To locate the biaxial strain in the (0001) plane that brings the phonon-limited electron mobility at 300 K in the strained plane of RbYS2 (R-3m) to 40.95 cm²/(V s) (tolerance 0.40 cm²/(V s)), we carried out a series of PBEsol calculations with Quantum ESPRESSO. The mobility also draws on other calculations: HSE06 bands from VASP, and GGA electron–phonon couplings from Quantum ESPRESSO. Calculations are available only at the following settings: -3, -2, -1 and 0 %.

The first run, at 0 %, gives 38.26 cm²/(V s). A value below the target at the limiting setting restricted the search to the settings on the opposite side. Accordingly, −2 % was chosen for the second run, and it gave 44.43 cm²/(V s). A straight line through the last two runs reaches the target at about −0.9 %. The nearest available setting, −1 %, gives 41.20 cm²/(V s). The tolerance is thus satisfied, and the search terminates after three runs.